Si3Ge4C (Pm): lattice parameter b against share of Ge replaced by Sb

Target: lattice parameter b of Si3Ge4C (Pm) at 3.7222 Å ± 0.0050 Å. Variable: share of Ge replaced by Sb. Method PET-MAD-S 1.6, program UPET. Runs are available only at 0, 6.25, 12.5 and 25 %.

Run 1, at 25 %: 3.8072 Å. Result of the first run is above the target. That run already sat at the limit of the range, so the search can only move one way. 6.25 % gives 3.7355 Å. A line through the last two results gives about 2.8 %. Nearest setting is 0 %, result 3.7117 Å. Neither 0 % nor 6.25 % gives a value within tolerance, although the target of 3.7222 Å lies between the two results and no setting exists between them. 0 % is nearer, at 3.7117 Å. Interpolated setting for the target: about 2.8 %.

All runs described above, in the order they were made:

```
share replaced (%)   b (Å)
25                  3.8072
6.25                3.7355
0                   3.7117
```